The question is at which biaxial strain in the (10-10) plane the mean nearest-neighbour distance of HfNb3N4 (P-6m2) reaches 2.164 Å, within 0.002 Å. Calculations with PBEsol in VASP answer it. Calculations are available only at -2.25, -1.5, -0.75 and 0 %, so the answer must be chosen from these settings.

At −0.75 %, the starting point, the result is 2.184 Å.

Because stretching a crystal usually moves its atoms apart, a value that is too high calls for a move to −2.25 %. That setting gives 2.163 Å.

The target of 2.164 Å is thereby reached within the tolerance, after two runs in total.